### Screening crystals of space group Pmm2 for a target shear modulus

The question was which of these 13 crystals of space group Pmm2 has a shear modulus of 66.79 GPa, give or take 3.00 GPa. I ran the candidates one by one with PET-OMat-S in UPET.

Here is the volume per atom of each candidate from earlier calculations.

```
candidate     volume per atom (Å³)
AlGaTeS2                    26.636
Nb5VCoRh                    16.321
ZrTaSiGe                    17.598
CoCu                        11.337
PtIrSi2                     14.409
Mg3AsP                      23.286
AlNi2Sb                     14.872
Ni6Si5Ge                    11.848
Ru12WMo3                    14.262
Fe2Ni3Pd2Ir                 12.788
VRe3P4                      13.952
Al4In4Sb5As3                30.507
AlIn3SbAsP2                 28.000
```

Among crystals of space group Pmm2, a larger volume per atom mostly goes with a lower shear modulus. That guides the choice here. AlIn3SbAsP2 came first, with a result of 28.60 GPa. That falls short. A crystal with a smaller volume per atom should help, so I ran Mg3AsP, whose volume per atom is 23.286 Å³. It gave 29.32 GPa. That is too low, so I picked a crystal with a smaller volume per atom: AlNi2Sb, at 14.872 Å³. It gave 30.50 GPa. The value was too low, so the next candidate needed a smaller volume per atom. CoCu has 11.337 Å³. Its result was 65.71 GPa. That matches 66.79 GPa within the tolerance. This is the one. It took four runs.